**Which of the crystals that contain lithium has the wanted minimum direct gap**

I looked for a crystal among 12 crystals that contain lithium with a minimum direct gap of 1.406 eV within 0.200 eV, calculating one candidate at a time with PBEsol in ABINIT. Earlier calculations already give the formation energy of every candidate. They are listed below.

```
candidate	formation energy (eV/atom)
Li3N (P6/mmm)	-0.4297
Rb2LiRhF6 (P-3m1)	-2.3829
LiScO2 (R-3m)	-2.9096
K2LiBiI6 (Fm-3m)	-1.1479
LiNbF6 (R-3)	-3.1552
Li3BiO4 (Pmn2_1)	-1.5278
Li2SnTeO6 (R3)	-1.5821
Li2HfTeO6 (R3)	-2.1724
LiLuF4 (I4_1/a)	-3.7687
Ca2LiReO6 (Fm-3m)	-2.3480
Li2TaNbO6 (R-3)	-2.6942
KLiTa2O6 (R32)	-2.7072
```

In earlier results for crystals that contain lithium, the minimum direct gap was mostly smaller where the formation energy was higher. I took this as the guide for the search.

For K2LiBiI6, the first candidate, the result is 2.205 eV. Above the target. Li3N has a higher formation energy, -0.4297 eV/atom, and gives 1.285 eV. That meets the target of 1.406 eV, and the search stops after two runs.